The task is to find which of 15 crystals that contain arsenic has an effective hole mass of 0.18 mₑ, within 0.01 mₑ. The effective hole mass is calculated for one candidate at a time, with PBE+D3(BJ) in CP2K 2026.2. The crystal structures had been relaxed with PBEsol before these calculations.

Earlier calculations give the minimum direct gap for every candidate. They are listed below.

| candidate | structure | minimum direct gap (eV) |
|---|---|---|
| Ga5As3P2 | R3m | 0.9 |
| In7AsP6 | R3m | 0.3 |
| Al5As2P3 | Cm | 1.9 |
| Li5AsO | F-43m | 0.4 |
| AlIn5As2P4 | Cm | 0.5 |
| Al3AsP2 | P3m1 | 2.4 |
| Cs4MgAs2Cl12 | R-3m | 3.1 |
| Ga5As4P | R3m | 0.6 |
| AlIn5As3P3 | P3m1 | 0.4 |
| AlIn4AsP4 | Imm2 | 0.8 |
| Al4Sb3As | P-43m | 0.9 |
| Al4Ga2As5P | P3m1 | 1.1 |
| Al2Ga3InAs6 | P31m | 0.5 |
| Al5As2P3 | R3m | 2.3 |
| Al4InAs3P2 | R3m | 1.2 |

The choice of candidates is guided by earlier results. For crystals that contain arsenic, those with a larger minimum direct gap mostly have a larger effective hole mass. Al3AsP2 is calculated first. It gives 0.32 mₑ. Too high a value calls for a smaller minimum direct gap. The next candidate is Al5As2P3 (R3m), at 2.3 eV. The result is 0.31 mₑ. The result is too high. So the search turns to a smaller minimum direct gap. The choice is Al5As2P3 (Cm), at 1.9 eV. Its result is 0.31 mₑ. The value is above the target. The next candidate should have a smaller minimum direct gap. Al4InAs3P2 has 1.2 eV, and it gives 0.28 mₑ. The target is lower than this. A smaller minimum direct gap is needed. Al4Sb3As, with 0.9 eV, yields 0.18 mₑ. This value is close enough to the target. No further crystal is checked.